# The pressure at which KMgF3 (cubic perovskite) attains a prescribed isotopically pure lattice thermal conductivity at 300 K

Calculations with PBEsol, carried out in VASP, are used to find the pressure at which KMgF3 (cubic perovskite) has an isotopically pure lattice thermal conductivity at 300 K of 10.3 W/(m K), to within 0.2 W/(m K). At settings other than 0, 3, 6 and 9 GPa, no runs could be done.

At 0 GPa, the first calculation yields 6.2 W/(m K). At the outermost setting the first result falls short of the target. The remaining candidates all lie on one side of it, so 6 GPa follows, with the result 8.9 W/(m K). A straight line through the last two runs reaches the target at about 9.1 GPa. The nearest available setting is 9 GPa, which gives 10.2 W/(m K). This result is close enough to the target of 10.3 W/(m K), so the search stops here, after three runs in total.

Each of the runs discussed above appears in the table below, in order of execution.

```json
[
  {"pressure (GPa)": 0, "lattice thermal conductivity at 300 K, single isotopes (W/(m K))": 6.2},
  {"pressure (GPa)": 6, "lattice thermal conductivity at 300 K, single isotopes (W/(m K))": 8.9},
  {"pressure (GPa)": 9, "lattice thermal conductivity at 300 K, single isotopes (W/(m K))": 10.2}
]
```